Among 11 aluminium vacancies, we look for a defect formation energy of 5.0 eV, allowing 0.3 eV. Candidates are calculated one after another with MACE-MPA-0+D3(BJ) in MACE.

Earlier calculations provide the following outward shifts of the neighbours for the candidates.

\begin{tabular}{lrrr}
\hline
candidate & crystal structure & defect & mean outward shift of neighbours (Å) \\
\hline
AlGaIn2P4 & I-4 & Al vacancy, cell of 31 atoms & -0.192 \\
ScAlGa2N4 & P-42m & Al vacancy, cell of 31 atoms & 0.323 \\
Al2Se2BrCl & Pmm2 & Al vacancy (next to 2 Cl and 4 Se), −1.2\% biaxial strain in the (001) plane, cell of 23 atoms & 0.018 \\
Al2CuAgSe4 & I-4 & Al vacancy (site 1 of 2), cell of 31 atoms & -0.223 \\
AlBN2 & R3m & Al vacancy, cell of 63 atoms & 0.001 \\
Al3Ga2InN6 & Pm & Al vacancy (site 2 of 3), cell of 23 atoms & 0.173 \\
LaAlO3 & I4/mcm & Al vacancy, cell of 39 atoms & 0.097 \\
Al4GaIn7N12 & P3m1 & Al vacancy (site 1 of 2), cell of 23 atoms & 0.299 \\
MgAl2Se2S2 & I4\_1md & Al vacancy, cell of 27 atoms & 0.009 \\
Al2O3 & C2/m & Al vacancy (4-fold site), cell of 29 atoms & 0.092 \\
ScAlO3 & R3c & Al vacancy, cell of 39 atoms & 0.130 \\
\hline
\end{tabular}

Since earlier results for aluminium vacancies mostly pair a larger outward shift of the neighbours with a higher defect formation energy, we choose candidates accordingly.

The first result, for the Al vacancy in Al4GaIn7N12, is 8.5 eV. To bring the value down, the search moves to a smaller outward shift of the neighbours and takes the Al vacancy in ScAlO3 (0.130 Å), which gives 12.2 eV. For the Al vacancy in ScAlO3, the value went the wrong way despite its outward shift of the neighbours, which shows that other factors matter too. The search goes on. To bring the value down, the search moves to a smaller outward shift of the neighbours and takes the Al vacancy in Al2CuAgSe4 (-0.223 Å), which gives 3.1 eV. By a linear estimate the target lies at an outward shift of the neighbours of about -0.149 Å. The Al vacancy in AlGaIn2P4 (-0.192 Å) is the nearest candidate left and gives 3.5 eV. Since the value falls short, we try the Al vacancy in AlBN2, whose outward shift of the neighbours is larger at 0.001 Å. It gives 4.9 eV. The search ends here, since this crystal is the one that matches 5.0 eV.